Target change in volume per atom among point defects in crystals that contain nitrogen

Sought is a crystal among 11 point defects in crystals that contain nitrogen whose change in volume per atom is -1.033 % (within 0.100 %). Candidates are calculated one after the other with r2SCAN, using the unnamed code. Values of distance to the site's neighbours, known for each candidate from previous calculations, are summarised in the following table.

```
candidate   crystal structure                      defect  mean distance to neighbours (Å)
NbN                 NiAs type   H-doped, cell of 36 atoms                             2.20
Hf2TiN3                P2_1/m   C-doped, cell of 24 atoms                             2.23
Hf3TiN4                  C2/m   O-doped, cell of 48 atoms                             2.31
Ga2In2AsN3                R3m  Zn-doped, cell of 32 atoms                             2.08
Ta2CN                  Cmc2_1   B-doped, cell of 32 atoms                             2.27
MgMoN2               P6_3/mmc   V-doped, cell of 32 atoms                             2.08
Zr4HfN4                  I4/m  Bi-doped, cell of 36 atoms                             2.48
MoN                    P6_3mc  Cr-doped, cell of 32 atoms                             2.12
ZrN                 rock salt                    6.25% Li                             2.30
HfN                 rock salt  Gd-doped, cell of 32 atoms                             2.36
AlN                  wurtzite  Se-doped, cell of 48 atoms                             2.32
```

Among point defects in crystals that contain nitrogen, a larger distance to the site's neighbours has mostly been found together with a larger change in volume per atom in earlier results. The choice of the next candidate was guided by this.

For Gd-doped HfN, the first candidate, a change in volume per atom of 1.596 % is calculated. Since the value is too high, a smaller distance to the site's neighbours is looked for. H-doped NbN (2.20 Å) is chosen and gives -0.098 %. Fitting a straight line to the last two results gives a distance to the site's neighbours of about 2.11 Å. So Cr-doped MoN is next, at 2.12 Å. Its result is -1.054 %. This crystal matches the target of -1.033 % within the tolerance and is taken as the result of the search.